We seek, among 14 crystals of space group P2_1/c, a crystal whose density equals 11.3 g/cm³ to within 0.3 g/cm³, calculating the density of each candidate in turn with SevenNet using SevenNet-0.

For all candidates the mean atomic mass is available in advance, as the following table shows.

```json
[
  {"candidate": "RhBi2", "mean atomic mass (u)": 173.6},
  {"candidate": "Y2Si2O7", "mean atomic mass (u)": 31.5},
  {"candidate": "WO3", "mean atomic mass (u)": 58.0},
  {"candidate": "Na2TaSbO6", "mean atomic mass (u)": 44.5},
  {"candidate": "LuScAl2S6", "mean atomic mass (u)": 46.6},
  {"candidate": "Al9Ir2", "mean atomic mass (u)": 57.0},
  {"candidate": "Sb2O5", "mean atomic mass (u)": 46.2},
  {"candidate": "ZrO2", "mean atomic mass (u)": 41.1},
  {"candidate": "NbInO4", "mean atomic mass (u)": 45.3},
  {"candidate": "TiNbO4", "mean atomic mass (u)": 34.1},
  {"candidate": "Ag2Te", "mean atomic mass (u)": 114.4},
  {"candidate": "IrAs2", "mean atomic mass (u)": 114.0},
  {"candidate": "Mg3N2O8", "mean atomic mass (u)": 17.6},
  {"candidate": "TaNO", "mean atomic mass (u)": 70.3}
]
```

The choice of candidates was guided by earlier results for crystals of space group P2_1/c, in which a higher mean atomic mass is mostly accompanied by a higher density.

Ag2Te is taken as the first candidate and yields 8.1 g/cm³.

Because the last value is too low, RhBi2 is chosen next for its higher mean atomic mass of 173.6 u, yielding 11.3 g/cm³.

This crystal is therefore the one that was sought, and the search ended there.